At which biaxial strain in its plane does the maximum zone-centre phonon frequency without LO shift of WMoSe4 (single layer) come to 322 cm⁻¹, within 2 cm⁻¹? I settle this with PBE calculations in GPAW. The protocol allows runs at 0, +1, +2 and +4 % and at no other settings.

Run 1 is at +2 %. It gives 326 cm⁻¹.

With the value above the target and only one run done, I probe at +4 %. The result is 317 cm⁻¹. Result of the search: no setting qualifies. The target of 322 cm⁻¹ sits between the values from +2 % and +4 %, two neighbouring settings, and both miss the tolerance. The best I have is +2 %, at 326 cm⁻¹. A straight line through both results crosses 322 cm⁻¹ at about +2.9 %.